Out of 12 crystals that contain indium, which one has a Debye temperature of 198 K, to within 10 K? I calculated the candidates one by one with PBEsol in CP2K.

For each candidate we already have the mean nearest-neighbour distance from earlier calculations:

| candidate | structure | mean nearest-neighbour distance (Å) |
|---|---|---|
| InN | rock salt | 2.3396 |
| In2AsN | P-4m2 | 2.3400 |
| Li2InSbSe4 | I-4m2 | 2.7853 |
| ScInN2 | P3m1 | 2.1139 |
| Ba3InO | Pm-3m | 2.9733 |
| Al2InN3 | P3m1 | 1.9312 |
| CaIn3 | Cu3Au type | 3.2937 |
| AlIn2As2P | Imm2 | 2.4914 |
| InAs | rock salt | 2.8468 |
| GaInN2 | P4/mmm | 2.2471 |
| InAs | zinc blende | 2.6587 |
| In2Pt | antifluorite | 2.7701 |

Among crystals that contain indium, the earlier results show a trend: a larger mean nearest-neighbour distance mostly comes with a lower Debye temperature. This tells us where to look.

I started with InAs (rock salt), whose Debye temperature comes out as 239 K.

The value is above the target. A crystal with a larger mean nearest-neighbour distance is needed, so I took Ba3InO (mean nearest-neighbour distance of 2.9733 Å), and it gives 196 K.

That is within tolerance, so this crystal is the answer to the search.